Calculations with PBE in VASP 6.6.1 are used to establish the strain along [110] under uniaxial stress that gives SrBrF (P4/nmm) a maximum zone-centre phonon frequency without LO shift of 278.6 cm⁻¹, to within 0.7 cm⁻¹. Runs are limited to the following settings: -3, -2, -1 and 0 %.

At −3 %, a value of 285.9 cm⁻¹ is obtained. At the outermost setting used in the first run, the value came out too high, which leaves only the settings on one side. Of these, −1 % is taken next and gives 280.4 cm⁻¹. A straight line through the last two runs reaches the target at about −0.3 %. The nearest available setting, 0 %, gives 277.1 cm⁻¹. The search ends without a suitable setting. The neighbouring settings −1 % and 0 % give results on either side of the target, 278.6 cm⁻¹, and both lie outside the tolerance. The nearest result, 277.1 cm⁻¹, belongs to 0 %. Linear interpolation places the target at about −0.5 %.